Searching crystals that contain germanium for a chosen density

The task: find, among 11 crystals that contain germanium, a crystal whose density comes within 0.1 g/cm³ of 4.8 g/cm³. The unnamed code computes one candidate after the other with PBE+D3(BJ). Below, each candidate appears with its known mean atomic mass.

```
candidate     structure  mean atomic mass (u)
GeSe2         CdI2 type                  76.9
TiGePTe2            R3m                  81.3
SiGe2SnSe4S4         Pm                  61.3
Ga4GeS8            C2/m                  46.8
Cd2Ge2P3Cl3        C2/m                  56.9
Hf2TaNbGe4         Pmmm                 115.2
GeSn2Se3S3         P31m                  71.5
GeSnF8             C2/m                  34.3
SiGeS4             Pbcm                  38.2
In2CdGeO4         P-3m1                  59.8
Ge3Se2S4          P-3m1                  56.0
```

The search draws on a trend in earlier results for crystals that contain germanium. Those with a higher mean atomic mass mostly show a higher density. First up is Hf2TaNbGe4, yielding 11.0 g/cm³. To bring the value down, we try Ga4GeS8, with a mean atomic mass of 46.8 u, which is lower. It returns 3.7 g/cm³. A linear estimate from the last two results points to a mean atomic mass near 57.1 u. The closest candidate left is Cd2Ge2P3Cl3, at 56.9 u, which yields 4.5 g/cm³. The last two results, joined by a straight line, suggest a mean atomic mass of about 60.7 u. Among those left, SiGe2SnSe4S4 (61.3 u) fits best. Its result is 4.8 g/cm³. With that, the search finds its crystal and ends.